We calculate the formation energy of 15 crystals that contain boron one by one with PET-OMAD-S in UPET until one lands within 0.03 eV/atom of -0.41 eV/atom. Earlier calculations give the volume per atom of each candidate, as listed below.

```
candidate     structure  volume per atom (Å³)
InBAsP              R3m                 17.91
Al2InBSb2As2       Amm2                 24.21
YGa2BN4              Pm                 11.11
LaYRu6B4         P6/mmm                 13.09
B3Sb2N             P3m1                 14.08
Ga2B4P3N3            Cm                 13.47
ScZr3B2C4          Amm2                 11.60
B4SbN3             P3m1                  8.73
Ga2BSbAs2          P3m1                 21.04
YAlBN3             P3m1                 11.16
Ta4B3               R3m                 13.07
B3AsN2            I-4m2                  8.10
ScAl2B5As8           Cm                 16.77
Al2InBN4           Pmm2                 10.54
YB6               Pm-3m                  9.67
```

Earlier results show a trend within crystals that contain boron. A larger volume per atom mostly comes with a higher formation energy, which points to the next candidate. We start with Al2InBSb2As2, which gives 0.06 eV/atom. That is too high, so the next candidate has a smaller volume per atom: InBAsP, at 17.91 Å³. It gives 0.03 eV/atom. To bring the value down, we pick a crystal with a smaller volume per atom, LaYRu6B4 at 13.09 Å³. It gives -0.42 eV/atom. The result lies within the tolerance, so this is the crystal we look for, found after three runs.